A target mean nearest-neighbour distance among crystals that contain aluminium

Here we have 12 crystals that contain aluminium, and we want the one whose mean nearest-neighbour distance is 1.94 Å, give or take 0.03 Å. The mean nearest-neighbour distance of each candidate gets calculated with MACE-MPA-0+D3(BJ) in MACE 0.3.16, one after the other. For every candidate, we already know the mean atomic mass, listed here:

```
candidate,structure,mean atomic mass (u)
Al3GaP4,P-43m,34
Al2Ga2As3P,Pm,56
Al3InAs4,Cc,62
LiAlTe2,I-42d,72
Al2GaInSb4,Pmm2,91
AlBiO3,R3c,57
Al2O3,Pbcn,20
Al2O3,R3m,20
AlB3PN3,Pmm2,17
Al4GaP5,Imm2,33
YScAl2O6,P-3m1,28
AlGa2In3As3P3,P31c,69
```

Earlier results for crystals that contain aluminium show that those with a higher mean atomic mass mostly have a larger mean nearest-neighbour distance, so we use that to choose.

1. Our first calculation is for Al3GaP4, which comes to 2.36 Å.
2. That is too high, so a crystal with a lower mean atomic mass comes next: AlB3PN3, with a mean atomic mass of 17 u. It gives 1.54 Å.
3. Taking a straight line through the last two results, the target lands at a mean atomic mass near 25 u, so we try YScAl2O6, at 28 u, and get 1.92 Å.

So this is the crystal we were looking for.